A search by band gap among crystals of space group Imm2

Among 11 crystals of space group Imm2, we look for one that reaches a band gap of 1.315 eV, within 0.100 eV, calculating each candidate with revPBE in GPAW. PBE provides the relaxed crystal structures that these calculations start from.

The following table shows the mean atomic mass, known in advance for every candidate.

\begin{tabular}{lr}
\hline
candidate & mean atomic mass (u) \\
\hline
BaCaZr2O6 & 46 \\
Al2In3P5 & 55 \\
HfAl2PbO6 & 54 \\
ZrTiPb2O6 & 65 \\
Ta4NbWC2N4 & 90 \\
GaIn2N3 & 57 \\
BaTiSnPbO6 & 61 \\
Ga2In3P5 & 64 \\
ZrHfTi2Pb4O12 & 69 \\
GaIn2Sb3 & 111 \\
Si4GeSn & 51 \\
\hline
\end{tabular}

Among crystals of space group Imm2, a higher mean atomic mass mostly goes with a smaller band gap, as earlier results show. The search uses this to choose its candidates.

The first candidate, Ga2In3P5, gives 0.801 eV.

This is too low, so the next candidate has a lower mean atomic mass: Al2In3P5, with 55 u. It gives 1.269 eV.

The crystal thus fulfils the condition, and the search ends after two runs.